Using PBE in GPAW, the biaxial strain in the (001) plane is varied until the density of SrNbO3 (cubic perovskite) lies within 0.01 g/cm³ of 5.71 g/cm³. Runs are possible at -2.25, -1.5, -0.75 and 0 % only, so the answer has to be one of these settings.

The search begins at 0 %, with a result of 5.69 g/cm³. With the value too low, the choice of the next setting follows from the fact that stretching a crystal usually lowers its density. It is -0.75 %, with a result of 5.75 g/cm³. Between -0.75 % and 0 %, two neighbouring settings, the result passes through 5.71 g/cm³, but neither one lies within the tolerance. The nearest result is 5.69 g/cm³ for 0 %. A straight line between them would reach the target at roughly -0.25 %.